Screening crystals of space group P6_3mc that contain germanium by Young's modulus

To find a crystal with a Young's modulus of 134.5 GPa, within 6.0 GPa, among 10 crystals of space group P6_3mc that contain germanium, we calculate the Young's modulus of the candidates one by one, with PBEsol in the unnamed plane-wave code. The following table lists the mean nearest-neighbour distance for each candidate, taken from earlier calculations.

```
candidate,mean nearest-neighbour distance (Å)
ScCdGe,2.776
TaNiGe,2.458
GeSn2C,2.315
ZrNiGe,2.486
NbNiGe,2.459
LiLaGe,2.801
LiScGe,2.595
LaCdGe,2.844
LiYGe,2.692
KGeSb,2.953
```

In earlier results for crystals of space group P6_3mc that contain germanium, the mean nearest-neighbour distance and the Young's modulus mostly move in opposite directions: a larger mean nearest-neighbour distance tends to come with a lower Young's modulus. This informs which candidate we take. Our first choice is LaCdGe. The result is 100.1 GPa. Too low. The next candidate, ScCdGe, has a smaller mean nearest-neighbour distance of 2.776 Å and gives 80.5 GPa. Contrary to the rule of thumb, ScCdGe took us further from the target. The mean nearest-neighbour distance alone does not decide the outcome, and we carry on. Since the value is too low, we pick a candidate with a smaller mean nearest-neighbour distance. That is LiScGe, at 2.595 Å, which yields 144.8 GPa. If we draw a straight line through the last two results, the target falls at a mean nearest-neighbour distance of roughly 2.624 Å. The closest candidate left is LiYGe, at 2.692 Å, which yields 133.8 GPa. With this crystal the target of 134.5 GPa is met, and the search ends after four runs.